Here the task is to pick, out of 10 thorium vacancies, one whose defect formation energy is -3.49 eV, within 0.08 eV. Each candidate is run separately with r2SCAN in the unnamed code.

For each candidate, the outward shift of the neighbours is available from earlier calculations:

\begin{tabular}{lrrr}
\hline
candidate & crystal structure & defect & mean outward shift of neighbours (Å) \\
\hline
Th2SiGe & Pmc2\_1 & Th vacancy (next to 4 Ge and 3 Si), cell of 31 atoms & 0.0 \\
ThPt2 & cubic Laves & Th vacancy, cell of 23 atoms & -0.1 \\
ThRu2B2 & Fddd & Th vacancy, cell of 29 atoms & 0.0 \\
ThAgPO & P4/nmm & Th vacancy, cell of 31 atoms & 0.2 \\
ThAl2Au2 & P4/nmm & Th vacancy, cell of 29 atoms & 0.0 \\
ThAlRh & P-62m & Th vacancy, cell of 26 atoms & 0.0 \\
ThSi & P6\_3/mmc & Th vacancy, cell of 31 atoms & 0.1 \\
ThRu2Ge2 & I4/mmm & Th vacancy, cell of 24 atoms & 0.0 \\
Th2Ga & I4/mcm & Th vacancy, cell of 23 atoms & 0.0 \\
ThCu2 & P6/mmm & Th vacancy, cell of 35 atoms & 0.0 \\
\hline
\end{tabular}

Earlier results for thorium vacancies show that those with a larger outward shift of the neighbours mostly have a higher defect formation energy, which helps guide the choice.

First up is the Th vacancy in ThRu2Ge2, which gives 4.96 eV. Since the result is above the target, I picked the Th vacancy in ThPt2, with a smaller outward shift of the neighbours of -0.1 Å, and got -3.52 eV. With that, the search is over, since this crystal meets the target within tolerance.